VASP 6.6.1 calculations with PBE+D3(BJ) guide the search. The target is an in-plane stress of −2.770 GPa for PtTe (R-3m), within 0.300 GPa. We vary the biaxial strain in the (0001) plane. Our data set gives results at -2, -1, +1 and +2 % only.

At +2 % the calculation gives 3.112 GPa. Our current result is too high. Because more stretching needs more tensile stress, we choose −1 % next. That run gives −1.505 GPa. The linear estimate from the last two runs is about −1.8 %. The nearest setting we can use is −2 %. The result is −2.919 GPa. This lies within the tolerance of the target, so the search ends.